Following the volume per atom of Pt2SiGe (Pmc2_1) as the biaxial strain in the (001) plane changes, up to the target value

The question here is at which biaxial strain in the (001) plane the volume per atom of Pt2SiGe (Pmc2_1) reaches 16.409 Å³, within 0.030 Å³, and we answer it with PBE calculations in GPAW. Keep in mind, though, that runs are possible at -2, -1, 0, +1 and +2 % and nowhere in between.

Beginning at +1 %, the result is 16.319 Å³.

The value so far is too low, and since stretching a crystal usually gives it more volume, the next setting to try is +2 %, which gives 16.483 Å³. No available setting reaches the target. Between +1 % and +2 %, which are neighbours, the results straddle 16.409 Å³ without either landing within the tolerance. The closer result belongs to +2 %, at 16.483 Å³, and if we draw a straight line between the two points, the target falls at about +1.5 %.